At which pressure does FeCo (CsCl type) reach a volume per atom of 10.744 Å³, within 0.040 Å³? We determine this by PBE calculations with VASP 6.6.1. The runs can only be carried out at the following settings: 0, 5, 10 and 15 GPa.

The first run, at 0 GPa, gives 11.470 Å³. Known from physics: pressure lowers the volume per atom. With the current value too high, the search moves to 5 GPa and obtains 11.198 Å³. A straight line through the last two runs reaches the target at about 13.3 GPa. The nearest available setting is 15 GPa, which gives 10.745 Å³. The target is reached within the tolerance after three runs, and the search is complete.